Question: what strain along [0001] under uniaxial stress gives Cd3TeSe2 (P3m1) a volume per atom of 29.824 Å³, within 0.010 Å³? Runs at several settings with bond-order in LAMMPS answer it. Only the following settings can be run: 0, +0.75, +1.5 and +2.25 %.

Run 1 is at 0 %. It gives 29.547 Å³. The value so far is too low. Since stretching a crystal usually gives it more volume, the next setting should lie on the side that corrects this, so the next run uses +0.75 %. It gives 29.639 Å³. Drawing a straight line through the last two points puts the target near +2.26 %. We run at +2.25 %, the closest setting, and get 29.820 Å³. The result falls within the tolerance. No further runs are needed.